We search 15 films with (100) faces for an ionisation energy of 7.67 eV, allowing a deviation of 0.20 eV. The calculations, one candidate at a time, use PBE in CP2K. The crystal structures used here had been relaxed beforehand with PBEsol. The following table shows the band gap for each candidate, as obtained in earlier calculations.

```json
[
  {"candidate": "TiSnO4(100)", "crystal structure": "I-4m2", "film": "3.8 Å", "band gap (eV)": 2.8},
  {"candidate": "AlGaInSb3(100)", "crystal structure": "Imm2", "film": "8.9 Å", "band gap (eV)": 0.7},
  {"candidate": "AlBN2(100)", "crystal structure": "Pmn2_1", "film": "4.2 Å", "band gap (eV)": 2.3},
  {"candidate": "AgBiTeO(100)", "crystal structure": "P4/nmm", "film": "8.1 Å", "band gap (eV)": 0.3},
  {"candidate": "YSc4N5(100)", "crystal structure": "C2/m", "film": "18.6 Å", "band gap (eV)": 0.3},
  {"candidate": "Si3Ge2C(100)", "crystal structure": "Imm2", "film": "3.6 Å", "band gap (eV)": 0.8},
  {"candidate": "Zr4As4C(100)", "crystal structure": "I4/mmm", "film": "4.6 Å", "band gap (eV)": 0.6},
  {"candidate": "LiInO2(100)", "crystal structure": "I4_1/amd", "film": "4.3 Å", "band gap (eV)": 1.9},
  {"candidate": "Al2O3(100)", "crystal structure": "C2/m", "film": "17.2 Å", "band gap (eV)": 4.4},
  {"candidate": "HfTiO4(100)", "crystal structure": "P2_1", "film": "9.7 Å", "band gap (eV)": 2.4},
  {"candidate": "Sr2HfSnO6(100)", "crystal structure": "I4/m", "film": "8.5 Å", "band gap (eV)": 2.4},
  {"candidate": "Si5C(100)", "crystal structure": "Imm2", "film": "3.5 Å", "band gap (eV)": 0.9},
  {"candidate": "TiO2(100)", "crystal structure": "Pbcn", "film": "6.8 Å", "band gap (eV)": 2.5},
  {"candidate": "GaPO4(100)", "crystal structure": "I-4", "film": "9.9 Å", "band gap (eV)": 3.3},
  {"candidate": "Ca4SbAsO(100)", "crystal structure": "I4mm", "film": "4.6 Å", "band gap (eV)": 1.2}
]
```

Among films with (100) faces, earlier results show that the ionisation energy is mostly higher when the band gap is larger, which gives us a sensible order in which to test the candidates.

We begin the search with Si3Ge2C(100), obtaining an ionisation energy of 4.98 eV. Too low. A crystal with a larger band gap should bring us closer, so we try TiSnO4(100) with 2.8 eV, which gives 7.77 eV. With this result the search is over, because this crystal is the one being sought.